The question is this. At what biaxial strain in the (001) plane does the mean nearest-neighbour distance of Ta6GeSn (Pm-3) reach 2.657 Å, within 0.001 Å? We answer it with PBEsol calculations in VASP. The available settings are 0, +0.5, +1 and +1.5 %. No others can be run.

The first run is at 0 %. It gives 2.651 Å. So far the value is too low. Since stretching a crystal usually moves its atoms apart, the search moves to +0.5 %. The result is 2.653 Å. Fit a straight line to the last two points. It meets the target at about +1.50 %. So the next run is at +1.5 %, the nearest setting, and gives 2.660 Å. On a straight line through the last two results, the target lies at about +1.07 %. At +1 %, the nearest available setting, we get 2.657 Å. This is within the tolerance, so the search ends.